Target: an in-plane stress of 0.45 GPa for InCuGeS4 (I-4), within 0.10 GPa. Setting varied: biaxial strain in the (001) plane. Method: PBE in GPAW. Keep in mind that the calculations are available at -2.4, -1.2, +1.2 and +2.4 % and at no other settings.

Starting at -1.2 %, we obtain -0.49 GPa. The current value is too low, and more stretching needs more tensile stress. This points to +1.2 % as the next setting. The run gives 0.46 GPa. This is acceptably close to the target of 0.45 GPa, so the search is complete. An interpolation between the runs places an exact 0.45 GPa at about +1.17 %.